Using LDA as run in CP2K 2026.2, calculations are performed for Si2Ge (Imma) at several values of the pressure until its lattice parameter c lies within 0.01 Å of 5.35 Å. It should be kept in mind that the runs are restricted to the settings 0, 1.5, 3, 4.5 and 6 GPa.

At 0 GPa, the first run gives a value of 5.45 Å. Pressure usually shortens the lattice parameters, as is known from physics. With the current value too high, this fixes the side on which the next setting lies, and 3 GPa was therefore run. Its result was 5.39 Å. A straight line through the last two results reaches the target at about 5.0 GPa. The nearest available setting is 4.5 GPa, which gives 5.37 Å. Drawing a straight line through the last two runs places the target near 6.0 GPa. The closest setting that can be used is 6 GPa, and there the result is 5.34 Å. This result lies close enough to the target, so no further runs are needed.